I am looking for a crystal among 11 crystals of space group P4/mmm whose net spin moment per atom is 1.787 μB, give or take 0.070 μB. Each candidate is calculated separately with PBEsol in Quantum ESPRESSO. I collected the density of states near the Fermi level of the candidates from earlier calculations in the following table.

| candidate | DOS within 0.2 eV of the Fermi level (states/eV per atom) |
|---|---|
| MnFe2NiPt2 | 0.858 |
| SrCoCO2 | 0.647 |
| LiCoO2 | 0.722 |
| Co3PdPt2 | 1.137 |
| Sr2VCrO6 | 0.434 |
| CdCoO3 | 0.552 |
| ScRuBi2O6 | 0.358 |
| FeCoO2 | 0.847 |
| HfFe2W | 0.792 |
| TaVCN | 0.658 |
| VCdSeO2 | 0.374 |

Earlier results for crystals of space group P4/mmm show that those with a higher density of states near the Fermi level mostly have a larger net spin moment per atom. I used this to guide the choice.

The first candidate is TaVCN, with a net spin moment per atom of 0.104 μB. Below the target, so next comes MnFe2NiPt2, whose density of states near the Fermi level is higher at 0.858 states/eV per atom. It gives 1.768 μB. That matches the target of 1.787 μB, and the search ends after two runs.